### Following the band gap of LaYSc2O6 (P-3m1) as the biaxial strain in the (10-10) plane changes, up to the target value

Using LDA in CP2K, we look for the biaxial strain in the (10-10) plane that brings the band gap of LaYSc2O6 (P-3m1) to 3.015 eV, within 0.004 eV. Before any of this, the structures had been relaxed with a different method, PBE. What we have to work with is a fixed set of settings, namely 0, +1, +2 and +3 %.

First we try 0 %. That gives 3.075 eV. The first run lay at the limit of the available settings, and its value is too high. Of the settings left, +1 % is taken next. The result is 3.046 eV. The linear estimate from the last two runs is about +2.1 %. We take +2 %, as close as we can get, which gives 3.017 eV. So we have hit the target of 3.015 eV within the tolerance, and it took three runs in total.